Search among 11 films with (110) faces for an electron affinity of 3.95 eV, within 0.10 eV. Each candidate is calculated separately with PBE, using GPAW. Previous calculations provide the band gap of all candidates. They are collected in the following table.

```
candidate      crystal structure                     film  band gap (eV)
KNa2Cl3(110)                   –   8 Å, Na at the surface          3.423
SrCa2BiP(110)             P4/mmm                    6.1 Å          0.567
NaCl(110)              rock salt                    8.1 Å          4.320
BP(110)              zinc blende                    8.0 Å          0.542
CsTl2I3(110)                   –  10 Å, Tl at the surface          1.765
CsH(110)               CsCl type                    8.2 Å          2.030
AlP(110)             zinc blende                    7.7 Å          1.429
NaH(110)               rock salt                    5.1 Å          2.256
K3Na2Cl5(110)                  –  11 Å, Na at the surface          3.906
HfO2(110)               I4_1/amd                    5.7 Å          3.815
MgTe(110)            zinc blende                    9.2 Å          2.568
```

The choice is guided by earlier results for films with (110) faces: in these, a larger band gap mostly comes with a smaller electron affinity. The first candidate is BP(110). Its electron affinity comes out at 5.14 eV. Since the value exceeds the target, we move to a larger band gap and take CsTl2I3(110), whose band gap is 1.765 eV. The result is 3.83 eV. A straight line through the last two results puts the target at a band gap of about 1.653 eV. Of the remaining candidates, AlP(110) comes nearest (1.429 eV). It gives 4.35 eV. The search ends without a match. From the results so far and the rule that guided the search, the wanted crystal should have a band gap between 1.429 eV and 1.765 eV, but none of the untried candidates falls in that interval. The closest result was that of CsTl2I3(110), at 3.83 eV.